To pin down the pressure at which SiGe (P-6m2) had a change in volume per atom of -0.79 %, within 0.10 %, a series of Tersoff runs was made in LAMMPS 22 Jul 2025. Only a fixed set of settings was available for the simulations: 0.5, 1, 1.5 and 2 GPa.

The initial run was made at 2 GPa and gave -2.19 %. The first run had used the setting at one end of the range, and its value came out too low. That left only settings on one side, so the next run used 1 GPa, which gave -1.13 %. Fitting a straight line to the last two runs gave an estimate of about 0.68 GPa. The closest available setting was 0.5 GPa, and it yielded -0.57 %. The search ended without a match. Between 0.5 GPa and 1 GPa, adjacent in the list of settings, the result passed through -0.79 %, but neither run was close enough. The nearer result belonged to 0.5 GPa, at -0.57 %. Drawing a straight line between the two suggested the target would be reached at roughly 0.70 GPa.